For HgI (I4/mmm), we seek the pressure giving a minimum direct gap of 1.67 eV, with a tolerance of 0.01 eV, from LDA calculations carried out in GPAW. Prior to these calculations, the structures were relaxed with r2SCAN+D3(BJ). Calculations are available only at 0, 1, 2 and 3 GPa.

At 0 GPa, the first calculation yields 1.87 eV. At the extreme setting the first result was too high, which leaves settings on one side only. The next run, at 2 GPa, gave 1.67 eV. The result meets the target of 1.67 eV within the tolerance, ending the search after two runs.